This brief looks for the biaxial strain in the (001) plane at which CdAs (Pbca) has a volume per atom of 23.67 Å³, to within 0.03 Å³. The calculations use PET-OMAD-S and are run with UPET. For reference, the available settings are -0.8, 0, +0.8 and +1.6 %, and no others.

We begin at +0.8 %, which gives 23.48 Å³.
The value so far is too low. Since stretching a crystal usually gives it more volume, the next run moves to +1.6 %, which gives 23.68 Å³.
With this, the target of 23.67 Å³ is reached within the tolerance, and no further runs are needed.